# Pt7Si4 (Imm2): finding the pressure that gives the wanted lattice parameter c

We look for the pressure at which the lattice parameter c of Pt7Si4 (Imm2) reaches 7.158 Å, within 0.003 Å, and answer this with MACE-MPA-0 calculations in MACE 0.3.16. We restrict the search to 0, 2, 4 and 8 GPa, since the setup allows runs at these settings only.

Our first run uses 8 GPa and returns 7.127 Å. The last run leaves the value too low. It is known that pressure usually shortens the lattice parameters. Accordingly, the next run takes 2 GPa, giving 7.173 Å. The last two runs define a straight line that meets the target at roughly 4.0 GPa. We take 4 GPa, the nearest available setting, and obtain 7.158 Å. This falls within the tolerance, which completes the search in three runs.